Screening of films that contain antimony for a target ionisation energy

Among 11 films that contain antimony, a crystal with an ionisation energy of 4.79 eV, within 0.03 eV, is sought. Candidates are calculated one after the other with PW91 in GPAW. The structures used here had been relaxed beforehand with PBEsol. The band gap of each candidate, as known from earlier calculations, is listed in the following table.

| candidate | crystal structure | film | band gap (eV) |
|---|---|---|---|
| AlGaInSb3(11-20) | P3m1 | 4.4 Å | 1.2 |
| Zn2Si2Sb2AsP(11-20) | – | 8 Å, P at the surface | 0.4 |
| In6Sb2AsP3(010) | Cm | 19.5 Å | 0.4 |
| Al2SbP(11-20) | R3m | 8.2 Å | 0.9 |
| Al3GaSb3P(010) | Cm | 10.6 Å | 0.6 |
| InAlSb2(110) | I-42d | 9.0 Å | 0.8 |
| Al2Ga2In2Sb3As3(100) | – | 8 Å, Sb at the surface | 0.4 |
| InSb(10-10) | wurtzite | 15.9 Å | 0.4 |
| Al2Ga3InSb6(10-10) | P31m | 19.7 Å | 0.6 |
| K3Sb(110) | Fm-3m | 11.9 Å | 0.4 |
| GaInSbP(11-20) | R3m | 8.4 Å | 0.9 |

In choosing candidates, use is made of earlier results for films that contain antimony, in which a higher ionisation energy was mostly found where the band gap was larger.

1. A first calculation was made for Al2Ga2In2Sb3As3(100), giving 4.36 eV.
2. Since the result was too low, Al3GaSb3P(010) was chosen next for its larger band gap of 0.6 eV. A value of 4.78 eV was obtained.

This crystal is therefore taken to be the one sought, and the search is concluded after two runs.